The question is which pressure brings the lattice parameter c of Mg2ZnCdO4 (R-3m) to 29.402 Å within 0.040 Å. It is answered by runs with LDA in SIESTA 5.4.2. Runs are possible only at 0, 5, 10 and 15 GPa.

The search starts at 0 GPa. The result is 29.963 Å. So far the value is too high. It is known that pressure usually shortens the lattice parameters. This points to 5 GPa as the next setting. The result is 29.718 Å.

By a straight line through the last two results, the target lies at about 11.4 GPa. The nearest setting available is 10 GPa. There the result is 29.503 Å. The direction was right, but the step was too small. The next run is at 15 GPa and gives 29.306 Å. Neither 10 GPa nor 15 GPa gives a result within the tolerance. They are neighbours, and 29.402 Å lies between their results. The nearest is 15 GPa, with 29.306 Å. A straight line between the two reaches the target at about 12.6 GPa.